This memo sets out a search among 9 crystals of space group P4mm for a Debye temperature of 209 K within 8 K, calculating one candidate at a time with PET-OMat-S in UPET 0.3.1. The candidates and their known mean atomic masses are listed below.

\begin{tabular}{lr}
\hline
candidate & mean atomic mass (u) \\
\hline
TiAlCoRh & 59.2 \\
Cr2Cu2AsP & 56.2 \\
Al4CoRh2Ru & 59.2 \\
Ta2SeSN2 & 83.5 \\
Cr2WMoN2 & 68.6 \\
Ru4SbP & 92.8 \\
MnFeCo3Ni3 & 58.0 \\
GaCoAgAu & 108.4 \\
NbAlCuRh & 71.6 \\
\hline
\end{tabular}

In crystals of space group P4mm, earlier calculations show the Debye temperature tending to be lower when the mean atomic mass is higher. Candidates are chosen with this in mind.

Ru4SbP was calculated first and gives 327 K. Being too high, this points towards a higher mean atomic mass. The candidate GaCoAgAu, with a mean atomic mass of 108.4 u, gives 210 K. This crystal meets the requirement, and no further candidates need checking.